Share of Ga replaced by In as a route to a target lattice parameter a in GaAlN2 (P3m1)

The aim is to find the share of Ga replaced by In at which GaAlN2 (P3m1) has a lattice parameter a of 5.6801 Å, within 0.0100 Å. Each run is an r2SCAN calculation in VASP 6.6.1. A run can be set up at 0, 25, 50, 75 and 100 %, but not at any other setting.

The search starts at 100 %. The result is 5.7433 Å.
An end setting was tried first, and the value it gave lies above the target. The remaining candidates are therefore all on one side. 50 % is next and yields 5.6082 Å.
A straight line through the last two points crosses the target at about 77 %. Of the available settings, 75 % is nearest. It gives 5.6791 Å.
This result is close enough to the target, so no further run is needed.